Target density of BaSrZrHfO6 (P2/m) via control of pressure

The question is at which pressure the density of BaSrZrHfO6 (P2/m) equals 6.80 g/cm³, to within 0.02 g/cm³. It is answered by MACE-MPA-0+D3(BJ) calculations carried out in MACE 0.3.16. Runs are available only at the following settings: 0, 2, 4, 6 and 8 GPa.

Run 1, at 8 GPa: 7.10 g/cm³. As pressure raises the density, a value that is too high indicates on which side to continue. The next run uses 6 GPa and yields 7.02 g/cm³. A straight line through the last two runs reaches the target at about 0.5 GPa. The nearest available setting is 0 GPa, which gives 6.77 g/cm³. With the target between the values at 0 GPa and 6 GPa, the setting 4 GPa is tried. It gives 6.94 g/cm³. The target is bracketed by 0 GPa and 4 GPa. Run at 2 GPa, in between: 6.86 g/cm³. No available setting meets the tolerance. The target of 6.80 g/cm³ falls between the results for 0 GPa and 2 GPa, which are adjacent settings. Closest result: 6.77 g/cm³, with 0 GPa. A straight line between the two results gives the target at approximately 0.7 GPa.